## Finding a crystal of the desired shear modulus among crystals of three elements

The search covered 12 crystals of three elements, and the aim was a shear modulus of 84.3 GPa, within 6.0 GPa. The shear modulus was obtained for each candidate in turn with PET-OMat-S in UPET. Values of the volume per atom, known for each candidate from earlier work, are given in the table below.

```
candidate  structure  volume per atom (Å³)
Ir3TeSe5          Cm                20.882
W2MoSi6         Immm                13.646
MnWB8           P2/m                 7.946
SrCaTe2       P4/mmm                35.511
Al5As2P3          Cm                21.878
MgV2C2          P4mm                14.335
Fe2NiPt       P4/mmm                12.608
LiCdCu6       P4/mmm                12.969
ZnSnSe2         R-3m                23.467
Co6AgIr        P-6m2                12.228
ThAl8Fe4      I4/mmm                15.001
KNaSn7          P3m1                31.172
```

Among crystals of three elements, a larger volume per atom had mostly gone with a lower shear modulus in earlier results. The choice of candidates followed this trend.

The first candidate was Al5As2P3, whose shear modulus came out at 43.3 GPa. Since the result was too low, the search moved to ThAl8Fe4, a crystal with a smaller volume per atom of 15.001 Å³. Its value was 82.3 GPa. It was thus the crystal that had been looked for, with a result matching the target of 84.3 GPa.